We look for a crystal among 13 crystals of space group F-43m whose density is 14.203 g/cm³, to within 0.300 g/cm³. Each candidate is calculated in turn with EAM, using LAMMPS. The mean atomic mass of each candidate is already known and is listed in the following table.

```
candidate  mean atomic mass (u)
AlNiCuPt                   86.1
TiCu2Ag                    70.7
TiAlPt4                   142.5
NiAgAu2                   140.1
TaNiWMo                   129.9
TiNiCuW                    88.5
CoNi2Pd                    70.7
ZrPd5                     103.9
TiPt4Mo                   154.0
ZrCu5                      68.2
AlCu2Ag                    65.5
ZrNi5                      64.1
TaAlCuPt                  116.6
```

For crystals of space group F-43m, previous results indicate that the density is mostly higher where the mean atomic mass is higher. This trend is used to choose candidates. The search begins with TiNiCuW. Its calculated density is 10.439 g/cm³. That is below the target, so we choose TaNiWMo, whose mean atomic mass of 129.9 u is higher. It gives 14.089 g/cm³. This crystal is the one sought, and the search ends with two runs in total.